Selection among films that contain oxygen by work function

The question is which of 11 films that contain oxygen has a work function of 5.7 eV, within 0.1 eV. The work function is calculated for one candidate at a time with PBE in VASP. The following table shows the mean nearest-neighbour distance for each candidate. The values come from earlier calculations.

| candidate | crystal structure | film | mean nearest-neighbour distance (Å) |
|---|---|---|---|
| TaWO4(010) | Cmmm | 14.2 Å | 1.99 |
| PtOsO4(010) | Cmmm | 6.4 Å | 1.99 |
| Hf3WO8(100) | Cmmm | 6.8 Å | 1.97 |
| CrMoO4(100) | Cmmm | 9.7 Å | 1.89 |
| Sr2FeO4(001) | I4/mmm | 12.4 Å | 2.10 |
| TiVO4(100) | P-42_1m | 9.2 Å | 1.83 |
| Mn3Cu2O5(001) | – | 11 Å, Cu at the surface | 2.03 |
| SnSiO4(100) | C2 | 10.0 Å | 1.74 |
| LiCuO(100) | I4/mmm | 8.5 Å | 1.87 |
| LiAuO(100) | I4/mmm | 4.6 Å | 1.94 |
| Sr2CuO4(001) | I4/mmm | 12.4 Å | 2.12 |

Among films that contain oxygen, a larger mean nearest-neighbour distance mostly goes with a smaller work function. This rule comes from earlier results. It is used to pick the next candidate.

For Sr2CuO4(001), the first candidate, the work function is 3.8 eV. The target is higher. Hence LiAuO(100) is tried, whose mean nearest-neighbour distance is smaller at 1.94 Å. Its value is 5.3 eV. The last two results, joined by a straight line, suggest a mean nearest-neighbour distance of about 1.89 Å. Among those left, CrMoO4(100) (1.89 Å) is closest, and it gives 5.5 eV. If the last two results are joined by a straight line, the target corresponds to a mean nearest-neighbour distance of roughly 1.84 Å. Among those not yet calculated, TiVO4(100) (1.83 Å) is nearest, and the result is 5.7 eV. The crystal matches the target within the tolerance. No further candidates are needed.